Using CP2K 2026.2 with PBE, we locate the biaxial strain in the (001) plane at which ScCuTeO (Pmm2) reaches a density of 5.45 g/cm³ to within 0.01 g/cm³. The available settings are limited to 0, +1, +2 and +3 %.

A first run at +2 % gives a value of 5.50 g/cm³.

So far the result is too high. From physics, stretching a crystal usually lowers its density. This points to +3 %, and the run gives 5.45 g/cm³. This lies within the tolerance of the target, and the search ends here.